**Using thickness of a film with (010) faces to adjust the net spin moment per atom of FeNiPd (Imm2)**

Our task is to find the thickness of a film with (010) faces that brings the net spin moment per atom of FeNiPd (Imm2) to 1.400 μB, within 0.005 μB. Each trial is a calculation with PBEsol, run in Quantum ESPRESSO 7.5. Only a fixed set of settings can be run: 3.5, 5.3, 7 and 8.8 Å.

We start at 8.8 Å. The result is 1.343 μB. The opening run, at one extreme of the settings, fell short of the target. Because of this, only settings on one side are left. We try 7 Å next and obtain 1.365 μB.

We moved in the right direction, but not far enough. So we continue to 3.5 Å, which gives 1.433 μB. The runs at 3.5 Å and 7 Å bracket the target. A run at 5.3 Å, which lies between them, gives 1.401 μB. That is close enough to 1.400 μB, and we can stop here.